This search looks for the biaxial strain in the (0001) plane that brings the minimum direct gap of KBrO3 (R3m) to 4.12 eV within 0.01 eV, using VASP 6.6.1 with r2SCAN+D4. Before these calculations, the crystal structures had been relaxed with r2SCAN. The settings available for a run are 0, +1.2, +2.4 and +3.6 %, and nothing in between.

At 0 %, the first calculation comes out at 4.06 eV.

With the first run at the end of the range already too low, every remaining candidate lies on one side. The workflow picks +1.2 % and obtains 4.12 eV.

The result falls within the tolerance, which completes the search.